Which of 11 crystals of two elements has an elastic constant C11 of 313.15 GPa, within 10.00 GPa? The elastic constant C11 is calculated with MACE-MPA-0 in MACE, one candidate at a time.

We begin from earlier calculations, which give the following volume per atom for the candidates.

```
candidate          volume per atom (Å³)
AlRh (CsCl type)                   13.5
La2O3 (P-3m1)                      16.5
PdSb (NiAs type)                   21.1
B6Sb (R-3m)                        10.6
FeIr7 (Fm-3m)                      14.2
FeCu3 (Fm-3m)                      12.1
Fe4Ni (R-3m)                       11.8
AsSe (rock salt)                   22.0
K3Sr (Cu3Au type)                  68.4
KC (I4_1/acd)                      26.2
SiGe (P-6m2)                       21.8
```

Among crystals of two elements, a larger volume per atom mostly goes with a lower elastic constant C11, according to earlier results. We use this to choose the next candidate.

We begin with B6Sb. Its elastic constant C11 comes out as 327.12 GPa. The value exceeds the target, which points to a crystal with a larger volume per atom. FeCu3 has 12.1 Å³, and its calculation gives 148.03 GPa. To bring the value up, we pick a crystal whose volume per atom is smaller: Fe4Ni, at 11.8 Å³. The result is 308.20 GPa. Its value matches the target of 313.15 GPa within the tolerance, and the search stops after three runs.